**Finding the biaxial strain in the (010) plane that gives MgZn3O4 (Amm2) the wanted volume per atom**

The question for MgZn3O4 (Amm2) is which biaxial strain in the (010) plane puts its volume per atom at 12.038 Å³, allowing 0.020 Å³ either way. We find out with PET-MAD-S 1.6 calculations in UPET. The settings available for the runs were -3.6, -2.4, -1.2 and 0 %, and no others.

Our first run is at 0 %, and it comes out at 12.316 Å³. The value so far is too high. Since stretching a crystal usually gives it more volume, the next setting should lie on the side that corrects this, so we try -1.2 %, which gives 12.181 Å³.

The straight line through the last two points meets the target at roughly -2.5 %. At -2.4 %, the closest available setting, the result is 12.045 Å³. With this result inside the tolerance, we can stop the search.